I wanted the pressure at which Lu4Ti3O12 (R-3) has a lattice parameter c of 24.71 Å, to within 0.07 Å. To find it, I ran PBEsol in VASP. The only settings available for runs are 0, 4, 8 and 16 GPa.

First run: 0 GPa, result 25.15 Å. The result so far is too high. Since pressure usually shortens the lattice parameters, I moved to 8 GPa, which gives 24.39 Å. The linear estimate from the last two points is about 4.6 GPa. I ran the closest available setting, 4 GPa, and got 24.75 Å. Done: 4 GPa gives 24.75 Å, which is within tolerance, after three runs in total.